At what biaxial strain in the (001) plane does the mean nearest-neighbour distance of BaPd2 (cubic Laves) reach 2.968 Å, to within 0.002 Å? This is answered with a series of PET-MAD-S 1.6 calculations in UPET. The permitted settings are fixed at 0, +0.8, +1.6 and +2.4 %, and no other values can be requested.

The search begins with a run at +0.8 %. The result is 2.979 Å.

This is too high, and one run does not show which way to go, so a second run is made at +2.4 %. It gives 2.959 Å.

The last two runs, joined by a straight line, point to about +1.68 %. Running at the nearest available setting, +1.6 %, gives 2.968 Å.

That is within the tolerance of the target value, and no further runs are needed.